Using VASP 6.6.1 and TPSS, we look for the strain along [100] under uniaxial stress at which the calculated band gap of GeSnO4 (Cmmm) equals 0.73 eV, allowing a deviation of 0.01 eV. The crystal structures used here had been relaxed beforehand with PBE. For this task, the runs have been set up at 0, +0.5, +1 and +1.5 % and at no other settings.

Our first run is at 0 %, and it comes out at 0.79 eV. Since the first run already sat at an end of the range and came out too high, the search can only move the other way. +0.5 % gives 0.76 eV.

Fitting a straight line through the last two runs, we expect the target at about +1.00 %, so the next run is at +1 %, the nearest possible setting. It gives 0.73 eV. This lies within the tolerance of the target, so the search ends here.